We look for the share of Ti replaced by Zr that brings the longitudinal speed of sound of MgTi2O5 (Cmcm) to 8.28 km/s, to within 0.03 km/s, with rigid-ion Morse calculations run in LAMMPS. Only 25, 50, 75 and 100 % are available as settings for the runs.

A first calculation at 100 % yields 7.67 km/s. The first run used an end setting of the range and its result was too low, so only settings on one side remain. The next is 75 %, which gives 7.87 km/s.

A linear estimate based on the last two runs gives about 24 %. The closest setting available is 25 %, with 8.29 km/s. That meets the target 8.28 km/s within the tolerance. Search complete after three runs.